**Selection of a crystal with a target minimum direct gap from crystals that contain chlorine**

From a set of 9 crystals that contain chlorine, a crystal with a minimum direct gap of 5.77 eV, allowing a deviation of 0.10 eV, is to be found. Each candidate is calculated individually in Quantum ESPRESSO 7.5 at the PBE+D3 level. The geometries are those obtained from an earlier relaxation with PBEsol.

The following table gives the known mean atomic mass of every candidate.

| candidate | mean atomic mass (u) |
|---|---|
| CuCl (zinc blende) | 49 |
| KCl (rock salt) | 37 |
| NaAgBrCl (R3m) | 62 |
| AgCl (rock salt) | 72 |
| KNa2Cl3 (Immm) | 32 |
| AlAgCl4 (P-42c) | 46 |
| LiAlCl4 (P-42c) | 29 |
| RbCl (rock salt) | 60 |
| AlCuCl4 (P-42c) | 39 |

The choice of candidates is guided by earlier results for crystals that contain chlorine, in which a higher mean atomic mass mostly goes with a smaller minimum direct gap. A first calculation is made for RbCl, yielding 5.06 eV. A lower mean atomic mass is sought in the next candidate because the last result lies below the target. This leads to CuCl, with 49 u, which gives 0.63 eV. The calculation of CuCl does not follow the rule of thumb, as the result moved away from the target. Other factors besides the mean atomic mass are thus involved, and the search continues. A lower mean atomic mass is sought in the next candidate because the last result lies below the target. This leads to LiAlCl4, with 29 u, which gives 5.82 eV. The search ends here, since this crystal reaches the target of 5.77 eV within the tolerance after three runs.